The aim is to find the thickness of a film with (10-10) faces at which Ta2C (CdI2 type) has a surface energy of 3.603 J/m², within 0.005 J/m². Each run is a PBE calculation in GPAW 26.7.0. A run can be set up at 5.4, 8.1, 10.8 and 13.5 Å, but not at any other setting.

At 13.5 Å, the first value is 3.636 J/m².

The first run used a setting at one end of the range, and its result was too high. Only settings on one side of it remain. The next run uses 8.1 Å and gives 3.604 J/m². This result is close enough to the target, so no further run is needed.